Using VASP with PBE+D3(BJ), I searched for the biaxial strain in the (010) plane at which the mean nearest-neighbour distance of NbW3Se8 (Imm2) comes to 2.5475 Å, within 0.0010 Å. The runs are limited to the following settings: -2, -1, 0, +1 and +2 %.

First run at 0 %: 2.5421 Å. The value so far is too low. Since stretching a crystal usually moves its atoms apart, the next run goes to +1 %, which gives 2.5479 Å. Close enough to the target of 2.5475 Å. Done after two runs.